MgSc6HfO12 (C2): setting the mean nearest-neighbour distance by share of Sc replaced by In

We want to know at what share of Sc replaced by In the mean nearest-neighbour distance of MgSc6HfO12 (C2) comes to 1.9975 Å, give or take 0.0030 Å. To find out, we run PBE in VASP 6.6.1. Calculations are limited to this set: 0, 33.3, 50, 83.3 and 100 %.

At 50 %, our first calculation gives 2.0187 Å. We are above the target and do not yet know which way to go, so we also run at 0 %. That gives 1.9955 Å. That falls within the tolerance, so the search is finished.